Among 10 crystals of space group R3m, we seek one whose elastic constant C13 equals 81.00 GPa within 2.00 GPa, evaluating the candidates one after another with MACE-MPA-0 in MACE 0.3.16. Earlier calculations provide the mean nearest-neighbour distance for every candidate, as summarised below.

| candidate | mean nearest-neighbour distance (Å) |
|---|---|
| Mn3GaFe3Si | 2.429 |
| CuSiAsS | 2.239 |
| NaAgIBr | 2.984 |
| Ga5As4P | 2.452 |
| NbSi4C5 | 1.926 |
| Ge4Te3Se | 2.737 |
| KNbS3 | 2.530 |
| MgSiN2 | 1.796 |
| CaZnO2 | 2.065 |
| Al4Sb2AsN | 2.322 |

For crystals of space group R3m, earlier results indicate that the elastic constant C13 is mostly lower where the mean nearest-neighbour distance is larger, and the search made use of this. Starting with Ga5As4P, the calculated elastic constant C13 is 36.89 GPa. The value falls short of the target, so the next candidate has a smaller mean nearest-neighbour distance. This is NbSi4C5, with 1.926 Å, and it gives 105.05 GPa. Following a linear estimate of about 2.112 Å for the mean nearest-neighbour distance, we choose CaZnO2, the closest remaining candidate at 2.065 Å, and obtain 58.51 GPa. Taken together, the results so far and the rule that guided the search place the wanted crystal at a mean nearest-neighbour distance between 1.926 Å and 2.065 Å, yet none of the candidates still untried falls in that interval. The closest result came from CaZnO2, at 58.51 GPa, and the search ends here after three runs.